This section searches 11 point defects in crystals that contain strontium for a crystal with a defect formation energy of 5.620 eV, allowing a deviation of 0.300 eV. Calculations with r2SCAN in the unnamed code are carried out for one candidate after another. The table below lists the outward shift of the neighbours of each candidate, taken from earlier calculations.

| candidate | crystal structure | defect | mean outward shift of neighbours (Å) |
|---|---|---|---|
| BaSr3 | Fm-3m | Ba-on-Sr antisite (next to 4 Ba and 4 Sr), cell of 32 atoms | 0.016 |
| SrAgBiSe3 | P2_1/m | Bi vacancy, cell of 23 atoms | 0.026 |
| SrCd2Sb2 | P-3m1 | Sr vacancy, cell of 44 atoms | −0.068 |
| Sr2Au2AsP | P-6m2 | P-on-As antisite, cell of 24 atoms | −0.098 |
| SrTaO3 | cubic perovskite | Sr-on-Ta antisite, cell of 40 atoms | 0.153 |
| SrCu2O3 | Cmmm | Sr vacancy, cell of 35 atoms | 0.138 |
| Sr3GeO5 | P-43m | Sr vacancy, cell of 35 atoms | 0.245 |
| BaSrTi2O6 | R3m | O vacancy (5-fold site), cell of 39 atoms | 0.087 |
| Sr6AlGaN6 | P-6 | N vacancy (next to 1 Ga), cell of 27 atoms | −0.079 |
| SrAlGe | P-6m2 | Al-on-Ge antisite, cell of 24 atoms | 0.004 |
| SrN6 | Fddd | N vacancy (3-fold site), cell of 55 atoms | −0.578 |

The choice is guided by earlier results for point defects in crystals that contain strontium, in which a larger outward shift of the neighbours was mostly accompanied by a higher defect formation energy. The first candidate is the Sr vacancy in SrCu2O3, whose defect formation energy comes out as 6.303 eV. This is too high, so the next candidate should have a smaller outward shift of the neighbours: the O vacancy in BaSrTi2O6, with 0.087 Å. It gives 5.767 eV. This crystal meets the target of 5.620 eV within the tolerance, and the search ends after two runs.